Maximum atomic spin moment as a selection criterion for crystals that contain germanium

Which of 13 crystals that contain germanium has a maximum atomic spin moment of 2.0 μB, within 0.1 μB? The maximum atomic spin moment is calculated for one candidate at a time with WC in GPAW. For each candidate, the mean nearest-neighbour distance has already been calculated. The values are as follows.

| candidate | mean nearest-neighbour distance (Å) |
|---|---|
| Mn3Ge (Cu3Au type) | 2.5520 |
| Mn2AlCo4Ge (P4/mmm) | 2.4476 |
| Fe6SiGeSn (P-6) | 2.3891 |
| LaCrGe3 (P6_3/mmc) | 2.5971 |
| Fe6SiGe2 (P-62m) | 2.3652 |
| Fe6SiGeB (P-6) | 2.2502 |
| CoGe (CsCl type) | 2.5052 |
| YCrGe3 (P6_3/mmc) | 2.5595 |
| MnCo2Ge (Heusler) | 2.4584 |
| Fe4Co2SiGe (P-4m2) | 2.4203 |
| Fe6Ge2B (P-62m) | 2.2584 |
| Fe2CoGe (F-43m) | 2.4500 |
| Fe3Ge (Cu3Au type) | 2.5467 |

Within crystals that contain germanium, earlier work shows that a smaller maximum atomic spin moment is mostly found together with a larger mean nearest-neighbour distance, and candidates are chosen accordingly. Starting with LaCrGe3, one obtains 1.3 μB. With the result below the target, MnCo2Ge follows, having a mean nearest-neighbour distance of 2.4584 Å, which is smaller. Its result is 2.9 μB. Drawing a straight line through the two latest results gives a mean nearest-neighbour distance of roughly 2.5364 Å. Fe3Ge, with 2.5467 Å, is nearest among those remaining and returns 2.1 μB. That result is within the tolerance, and this crystal is therefore the one sought.